### Selecting from crystals of space group P3m1 by Debye temperature

Target: a Debye temperature of 579.5 K ± 30.0 K, sought among 14 crystals of space group P3m1. Each candidate is a separate PET-OMat-S calculation in UPET 0.3.1. Values of mean nearest-neighbour distance from earlier calculations are listed for every candidate below.

```
candidate,mean nearest-neighbour distance (Å)
HfMoCN,2.19
YAuSe2,2.70
Ga3InAs4,2.52
FeNiPt2,2.56
TaNbMo2C2,2.15
AlAuTe2,2.68
Ta2Mo4CN5,2.18
TiAl3Co,2.54
MgCdCo2O4,2.02
Al3CoAg,2.50
Ta2WMoP4,2.49
MoSi3C4,1.91
In3SbAsP,2.66
AlInB4N6,1.63
```

For crystals of space group P3m1, earlier results link a larger mean nearest-neighbour distance to a lower Debye temperature in most cases, so candidates were chosen with this in mind.

The first candidate is Ta2Mo4CN5, with a Debye temperature of 639.9 K.

With the result too high, the next choice is HfMoCN, which has a larger mean nearest-neighbour distance (2.19 Å). The calculation gives 590.7 K.

This crystal meets the target within the tolerance, and the search finished after two runs.